Task: among 10 crystals of three elements, find one with an elastic constant C13 of 152 GPa ± 4 GPa. Each candidate is calculated separately with r2SCAN in the unnamed plane-wave code. Table: volume per atom of each candidate, from earlier calculations.

\begin{tabular}{lrr}
\hline
candidate & structure & volume per atom (Å³) \\
\hline
KInSe2 & R-3m & 27.4 \\
Pd2SiGe & P4/mmm & 15.2 \\
CaWO4 & I4\_1/amd & 15.0 \\
CdSnAs2 & I-42d & 28.4 \\
Ge4TeSe3 & R3m & 25.1 \\
GaAgSe2 & I-42d & 24.9 \\
HfNbB4 & P6/mmm & 9.5 \\
AlCuAg2 & I-4m2 & 15.1 \\
GaInS3 & R32 & 20.2 \\
ThSiO4 & I4\_1/amd & 13.5 \\
\hline
\end{tabular}

Guide for the choice: in earlier results for crystals of three elements, the elastic constant C13 was mostly lower where the volume per atom was larger.

The first candidate is CdSnAs2, with an elastic constant C13 of 44 GPa.

Too low, so next comes a crystal with a smaller volume per atom: ThSiO4, at 13.5 Å³. It gives 126 GPa.

The result is below the target. We move to a smaller volume per atom and take HfNbB4 (9.5 Å³), which gives 150 GPa.

The crystal fits the target 152 GPa. The search is finished.